Among 12 crystals that contain gallium, we look for one with an electronic permittivity within 0.100 of 7.484. Calculations with r2SCAN in the unnamed code are run for one candidate at a time. The structures used here come from an earlier relaxation with PBE.

For each candidate the band gap is already known from earlier calculations:

| candidate | band gap (eV) |
|---|---|
| Ga3PN2 (Cmc2_1) | 2.05 |
| Ga2CdS4 (I-4) | 2.57 |
| ScGa5N6 (P3m1) | 2.27 |
| AlGa5N6 (P3m1) | 2.39 |
| Ga2CdSe4 (I-4) | 1.80 |
| GaN (wurtzite) | 2.12 |
| ScAlGaInN4 (Pm) | 2.30 |
| LiGaAsCl (I2_12_12_1) | 1.46 |
| Sc3AlGa2N6 (Cm) | 2.86 |
| Sc3GaInN5 (Cm) | 1.86 |
| Al3GaIn2N6 (P1) | 2.28 |
| Ga2CdTe4 (I-4) | 1.48 |

In crystals that contain gallium, as earlier results show, the electronic permittivity is mostly lower where the band gap is larger. This points to which candidate to take.

We begin with ScAlGaInN4. Its electronic permittivity comes out as 5.765. This is too low, so the next candidate should have a smaller band gap: Sc3GaInN5, with 1.86 eV. It gives 8.678. A straight line through the last two results puts the target at a band gap of about 2.04 eV. Among the remaining candidates, Ga3PN2 comes nearest, with 2.05 eV, and gives 7.422. No further crystals need to be checked, since this one is within the tolerance of the target.